The search covers 10 crystals of space group P6_3/mmc. Its aim is a volume per atom of 11.814 Å³, within 0.700 Å³. Each step is one calculation with MACE-MPA-0 in MACE 0.3.16.

The mean atomic mass of each candidate is already known. The table lists it.

| candidate | mean atomic mass (u) |
|---|---|
| MgZn2 | 52 |
| SrSnPb | 138 |
| NaYO2 | 36 |
| Ba3SrNb2O9 | 55 |
| RbMgBO3 | 28 |
| Li3Ag | 32 |
| Cr2GeC | 47 |
| Gd2In | 143 |
| LaVGe3 | 82 |
| AlInO3 | 38 |

Among crystals of space group P6_3/mmc, a higher mean atomic mass mostly goes with a larger volume per atom. This rule comes from earlier results. It is used to pick the next candidate. The calculation for NaYO2 comes first. Its volume per atom is 17.374 Å³. The target is lower. Hence RbMgBO3 is tried, whose mean atomic mass is lower at 28 u. Its value is 12.050 Å³. With this result the search is complete after two runs. This crystal is the answer.